Question: which of the 11 crystals of three elements reaches an effective hole mass of 0.566 mₑ, within 0.050 mₑ? It is answered by calculating one candidate at a time with LDA in GPAW 26.7.0. The crystal structures were relaxed beforehand with another method, PBE.

From earlier calculations, the candidates have the band gaps shown in the table.

| candidate | band gap (eV) |
|---|---|
| NbGaO4 (Cmmm) | 1.47 |
| AlAgTe2 (I-42d) | 0.84 |
| Na6BrCl5 (Cmmm) | 4.41 |
| Si3Pb2C5 (C2) | 1.61 |
| SiGe3O8 (Cmmm) | 1.76 |
| Al4PN3 (Pm) | 0.46 |
| Pb2SeS (Imma) | 0.32 |
| TiSi3O8 (Immm) | 1.49 |
| ZrSiC2 (R3m) | 0.94 |
| LiPSe2 (Cc) | 0.81 |
| AlAgSe2 (I-42d) | 0.87 |

Earlier results for crystals of three elements show that those with a larger band gap mostly have a larger effective hole mass. This guides the choice of the next candidate.

Starting with Na6BrCl5, the result is 1.252 mₑ. That is too high, so a crystal with a smaller band gap comes next: SiGe3O8, with a band gap of 1.76 eV. It gives 1.319 mₑ. With SiGe3O8, the result moved away from the target, which the rule of thumb did not predict. Band gap is not everything, and the search continues. Since the value is too high, the search moves to a smaller band gap. The choice is Pb2SeS (0.32 eV), which gives 0.114 mₑ. A straight line through the last two results puts the target at a band gap of about 0.86 eV. Of the crystals left, AlAgSe2 comes nearest (0.87 eV) and gives 0.309 mₑ. From the last two results, a linear estimate points to a band gap of about 1.59 eV. Of the remaining crystals, Si3Pb2C5, at 1.61 eV, is nearest. It gives 0.540 mₑ. Match found. The search is complete after five runs.